Using VASP at the LDA level, we search for the biaxial strain in the (100) plane at which In2AsP (P-4m2) attains a minimum optical phonon frequency of 52.89 cm⁻¹, to within 0.40 cm⁻¹. The settings considered here are limited to -2, -1, 0, +1 and +2 %.

An initial run at 0 % yields 59.33 cm⁻¹.

As the result lies above the target and the direction of change is not yet known, a second calculation is carried out at +1 %. It gives 60.58 cm⁻¹.

As the last step went the wrong way, a run on the other side, at -1 %, is made. This yields 56.58 cm⁻¹.

The last two runs, joined by a straight line, indicate a setting of about -2.8 %. The nearest available choice is -2 %, returning 52.84 cm⁻¹.

As this matches 52.89 cm⁻¹ within the tolerance, the procedure is complete after four runs.